**Finding the biaxial strain in the plane normal to [111] at which BaTiO3 (cubic perovskite) reaches a given energy above the undeformed crystal**

In this exercise, the biaxial strain in the plane normal to [111] is varied until the energy above the undeformed crystal of BaTiO3 (cubic perovskite) equals 20 meV/atom within 1 meV/atom. The values are calculated with PBEsol using the unnamed code. Calculations are available only at the following settings: -2.5, -2, -1.5, -1 and −0.5 %.

A first calculation at −2 % gives a value of 13 meV/atom.

As the value found so far is too low and the energy rises as the crystal is deformed further, the search continues with −2.5 %. The result at this setting is 20 meV/atom. The result therefore meets the target within the tolerance. In total, two runs were needed.